In this exercise we ask at which biaxial strain in its plane the minimum direct gap of W2Se3S (single layer) reaches 1.42 eV, within 0.03 eV. We answer it with r2SCAN calculations in GPAW. Only the settings 0, +1.2, +2.4 and +4.8 % are open to us, so we work with these.

The first run, at +1.2 %, gives 1.56 eV. That is too high. From one run we cannot tell which way to go, so we try +4.8 % next. It gives 1.20 eV. Drawing a straight line through the last two points, we expect the target near +2.6 %. We run the closest setting, +2.4 %, and get 1.43 eV. This meets the target of 1.42 eV within the tolerance, which took three runs in all.